The shear modulus of 14 crystals of space group P6_3/mmc is calculated one candidate at a time, with MACE-MPA-0 in MACE 0.3.16, until one comes within 3.00 GPa of 37.97 GPa.

The mean nearest-neighbour distance of each candidate, known from earlier calculations, is listed in the following table.

| candidate | mean nearest-neighbour distance (Å) |
|---|---|
| VBeN2 | 1.9453 |
| CsAsO2 | 2.4560 |
| Mn3Si | 2.4695 |
| Sr4Au3PtAs4 | 2.8127 |
| ScInO2 | 2.1623 |
| WAs2 | 2.4796 |
| GaCuO2 | 1.9090 |
| HfTa3C2 | 2.3436 |
| CaTe | 3.1264 |
| Cs3CuO | 3.0690 |
| MgWN2 | 2.1628 |
| Cu3Sn | 2.6378 |
| Zn2AlInO5 | 1.9765 |
| LaAs | 2.9787 |

The choice was guided by a trend found in earlier results for crystals of space group P6_3/mmc: where the mean nearest-neighbour distance is larger, the shear modulus is mostly lower.

The first candidate is Cs3CuO, with a calculated shear modulus of 6.37 GPa. This result is too low, so a crystal with a smaller mean nearest-neighbour distance is taken next: Cu3Sn, with 2.6378 Å. It gives 33.85 GPa. The straight line through the two latest results indicates a mean nearest-neighbour distance of about 2.5732 Å. Among those left, WAs2, at 2.4796 Å, is nearest. It yields 33.99 GPa. The value falls short of the target. The next candidate therefore has a smaller mean nearest-neighbour distance: CsAsO2, at 2.4560 Å, which gives 36.60 GPa. As the result lies within the tolerance, the search ended with this crystal.